Target: lattice parameter a of 6.574 Å for InSb (zinc blende), within 0.010 Å. Setting to vary: share of Sb replaced by Bi. Calculations with PBEsol in the unnamed plane-wave code. Settings are limited to 0, 25, 50, 75 and 100 %. Other values cannot be run.

Initial setting 75 %. Got 6.669 Å. Too high. One run does not show which way to go. Second run at 25 %: 6.569 Å.

This is within the tolerance of the target. The search ends. Between the runs, 6.574 Å is reached at about 27.5 % by interpolation.